Among 16 crystals that contain magnesium, one is to be found whose Debye temperature equals 570.6 K within a tolerance of 20.0 K. The candidates are calculated one after another, with SevenNet-0 in SevenNet. For each candidate, the mean nearest-neighbour distance has been calculated previously. These values are collected in the table.

| candidate | mean nearest-neighbour distance (Å) |
|---|---|
| CsMgBr3 (R-3m) | 2.9380 |
| MgCdPt4 (P-6) | 2.8306 |
| Mg2In2CdSiO8 (Cm) | 1.9499 |
| MgZnCd2O4 (R3m) | 2.0522 |
| Mg3ZnO4 (Pm-3m) | 2.1391 |
| MgFeGe (P-62m) | 2.5415 |
| Mg4Cd3O7 (Imm2) | 2.0481 |
| MgSn4Se2S3 (Cm) | 2.7298 |
| Mg4SiGeSn2N8 (P1) | 1.9228 |
| MgIn2Cd2SiO8 (Cm) | 1.9770 |
| Mg6InSn (P4/mmm) | 3.1714 |
| MgPdTe4 (P2_1/c) | 2.7919 |
| MgZn3Cd2O6 (R3) | 2.0285 |
| Mg2Zn3CdO6 (Cm) | 2.0098 |
| Mg2SnF6 (P-62m) | 2.0745 |
| MgZr4ZnO10 (Amm2) | 2.0522 |

Among crystals that contain magnesium, a larger mean nearest-neighbour distance has mostly been found to go with a lower Debye temperature. The choice of candidates is guided accordingly.

The search is begun with Mg2Zn3CdO6, for which 394.2 K is obtained.

As the result is too low, Mg4SiGeSn2N8 is taken next, its mean nearest-neighbour distance of 1.9228 Å being smaller. The calculation gives 561.3 K.

Since the target of 570.6 K is met within the tolerance, this crystal is taken as the answer.